Finding the share of Sr replaced by Mg that gives SrO (rock salt) the wanted mean nearest-neighbour distance

Using LDA in Quantum ESPRESSO 7.5, we look for the share of Sr replaced by Mg at which the mean nearest-neighbour distance of SrO (rock salt) equals 2.26 Å to within 0.02 Å. Keep in mind that calculations are available only at 0, 25, 50, 75 and 100 %, so the answer has to be one of these settings.

Starting at 0 %, we find 2.53 Å. Result of the first run, at an extreme setting: too high. Settings on one side are therefore excluded, and 25 % is run next. It gives 2.46 Å. The linear estimate through the last two runs is about 96 %. At 100 %, the nearest setting available, the result is 2.08 Å. Fitting a straight line to the last two results suggests 64 %. Rounding to the nearest available setting, we run 75 % and get 2.26 Å. This is within the tolerance, so the search stops here.